### Searching crystals of three elements for a given shear modulus

Which crystal, of 12 crystals of three elements, reaches a shear modulus of 87.5 GPa, within 5.0 GPa? Candidates are calculated singly with MACE-MPA-0+D3(BJ) in MACE.

From earlier calculations, the formation energy is known for every candidate:

| candidate | formation energy (eV/atom) |
|---|---|
| Ga8Se7S (Cm) | -0.62 |
| LuGa3O6 (Cm) | -2.51 |
| Lu3NbO7 (Cmcm) | -3.55 |
| Ga5InP6 (Cm) | -0.35 |
| MgZn5O6 (P31m) | -1.79 |
| Al2SeS (P3m1) | -0.77 |
| SrZrO3 (cubic perovskite) | -3.43 |
| Y3Sc4N7 (R-3m) | -1.97 |
| Hf3Si3N8 (Pm) | -1.29 |
| Hg2TeO4 (P2/c) | -0.71 |
| AlIn3Bi4 (P3m1) | 0.12 |
| TiSiO4 (I4_1md) | -3.00 |

The choice is guided by earlier results for crystals of three elements: where the formation energy is higher, the shear modulus is mostly lower. The first candidate is Hg2TeO4, with a shear modulus of 7.8 GPa. The last result is too low. A lower formation energy points to LuGa3O6 (-2.51 eV/atom), which gives 56.8 GPa. Since the value is too low, SrZrO3 is tried next for its lower formation energy of -3.43 eV/atom. It gives 90.7 GPa. That matches 87.5 GPa within the tolerance. The search stops after three runs.